For HfSnS4 (P3m1), I need the biaxial strain in the (0001) plane that brings the mean nearest-neighbour distance to 2.5616 Å, within 0.0020 Å. The runs use PBE+D3(BJ) in VASP 6.6.1. Runs are possible at -2, -1, 0, +1 and +2 % only.

The first run, at 0 %, gives 2.5574 Å. Current result: too low. Because stretching a crystal usually moves its atoms apart, the next setting is +1 %. It gives 2.5660 Å. The results for 0 % and +1 % lie on either side of 2.5616 Å, and these two settings are neighbours. Both are outside the tolerance, so the search stops here. 0 % comes closest, with 2.5574 Å. A linear estimate gives +0.5 % for the target.